# Which of the crystals that contain niobium has the required Young's modulus

This search goes through 13 crystals that contain niobium one at a time, calculating the Young's modulus with PET-OMAD-S in UPET 0.3.1, until one reaches 343.73 GPa within 10.00 GPa. From earlier calculations, the candidates have the following formation energies:

```
candidate	formation energy (eV/atom)
Ta5NbN3 (Cm)	-1.083
ScTa2NbRe2 (Cm)	-0.105
TaNb3Sb2As2 (Cm)	-0.443
TaNb4CN4 (Amm2)	-1.157
TaNb2V3N6 (Amm2)	-1.280
Nb8In (I4/mmm)	0.029
HfNb3C4 (P-43m)	-0.053
TaNbW2C2N2 (Pm)	-0.752
Zr2TiNbSi4 (Pm)	-0.888
Hf2NbWGe8 (Pmmm)	-0.303
Nb2SbPS2 (Cm)	-0.776
NbW2Si6 (C2/m)	-0.485
TaNbN2 (P2/m)	-1.152
```

Earlier results for crystals that contain niobium suggest that the Young's modulus is mostly lower where the formation energy is higher, and the search uses this as a guide. First up is Zr2TiNbSi4: its Young's modulus comes out at 230.57 GPa. The result is below the target, so we moved to TaNb4CN4, whose formation energy is lower at -1.157 eV/atom. It gives 453.18 GPa. A linear estimate from the last two points suggests a formation energy near -1.025 eV/atom. The closest remaining candidate is Ta5NbN3, at -1.083 eV/atom, giving 317.65 GPa. That is too low, so next is a crystal with a lower formation energy: TaNbN2, at -1.152 eV/atom. It gives 337.05 GPa. So this is the one, and the search is complete after four runs.